**Setting the density of ScAlGaInO6 (Cm) by varying the strain along [010] under uniaxial stress**

The task is to find the strain along [010] under uniaxial stress at which ScAlGaInO6 (Cm) has a density of 4.890 g/cm³, to within 0.007 g/cm³. Each run uses PBE in CP2K. Runs can only be done at -1.5, 0, +1.5 and +3 %. Nothing in between is available.

At 0 %, the first calculation yields 4.950 g/cm³. The value so far is too high. Since stretching a crystal usually lowers its density, the next run moves to +3 %, which gives 4.875 g/cm³. The results at 0 % and +3 % enclose the target. At +1.5 %, between them, the calculation gives 4.912 g/cm³. Between the neighbouring settings +1.5 % and +3 % the result passes 4.890 g/cm³, yet neither lands within the tolerance. +3 % is nearer, at 4.875 g/cm³. By straight-line interpolation, the target would be reached at about +2.4 %.